The transverse speed of sound of crystals that contain iron and the search for a target value

We look among 11 crystals that contain iron for a transverse speed of sound of 2.462 km/s within 0.050 km/s, calculating one candidate after another with SevenNet-0 in SevenNet.

Known mean nearest-neighbour distances of the candidates, from earlier calculations:

```json
[
  {"candidate": "Fe2PdPt", "structure": "C2/m", "mean nearest-neighbour distance (Å)": 2.58},
  {"candidate": "FeAsI", "structure": "Pmn2_1", "mean nearest-neighbour distance (Å)": 2.45},
  {"candidate": "YFeNiPt3", "structure": "P-6m2", "mean nearest-neighbour distance (Å)": 2.66},
  {"candidate": "VMnFe4", "structure": "P6_3mc", "mean nearest-neighbour distance (Å)": 2.40},
  {"candidate": "Fe6Ge2B", "structure": "P-62m", "mean nearest-neighbour distance (Å)": 2.29},
  {"candidate": "FeCu2SiTe4", "structure": "Fmm2", "mean nearest-neighbour distance (Å)": 2.59},
  {"candidate": "MnFe2Pt", "structure": "P3m1", "mean nearest-neighbour distance (Å)": 2.54},
  {"candidate": "TiFeSb", "structure": "half-Heusler", "mean nearest-neighbour distance (Å)": 2.56},
  {"candidate": "FeCoPt2", "structure": "Pmmm", "mean nearest-neighbour distance (Å)": 2.65},
  {"candidate": "FeHgPt2", "structure": "P4/mmm", "mean nearest-neighbour distance (Å)": 2.68},
  {"candidate": "Mn2FeIr", "structure": "Heusler", "mean nearest-neighbour distance (Å)": 2.56}
]
```

Guide: for crystals that contain iron, earlier results show a lower transverse speed of sound mostly where the mean nearest-neighbour distance is larger. The first candidate is Mn2FeIr, with a transverse speed of sound of 1.925 km/s. The result is too low. FeAsI, with the smaller mean nearest-neighbour distance of 2.45 Å, follows and gives 2.482 km/s. The result meets 2.462 km/s within the tolerance, and this crystal is the one looked for.